We are given 11 crystals of three elements and wish to find one whose band gap lies within 0.100 eV of 4.711 eV. The band gap is computed for a single candidate at a time, with WC in GPAW. All geometries were taken from earlier relaxations with LDA. The table lists the candidates together with their mean atomic masses, which are already known.

| candidate | structure | mean atomic mass (u) |
|---|---|---|
| Cd3SiTe | Pmmm | 98.58 |
| Zn3SiTe | Pmmm | 70.36 |
| Hg3SiTe | Pmmm | 151.49 |
| Zn3CdS4 | P-43m | 54.60 |
| ZnCd3Te4 | P-43m | 114.13 |
| Zn2TeSe | P3m1 | 84.33 |
| K4BrCl3 | Pmmm | 42.83 |
| TiTa3C4 | P3m1 | 79.85 |
| AlCu6Ir | R-3m | 75.06 |
| GaIn2P3 | Imm2 | 65.38 |
| BaSrO2 | R-3m | 64.24 |

For crystals of three elements, earlier results indicate that the band gap is mostly smaller where the mean atomic mass is higher. We let this steer the search.

The search opens with Cd3SiTe, which gives 0.000 eV. The target has not been reached, and so the next choice is K4BrCl3, with a lower mean atomic mass (42.83 u). This gives 4.706 eV. This is the crystal we were looking for, so the search ends here.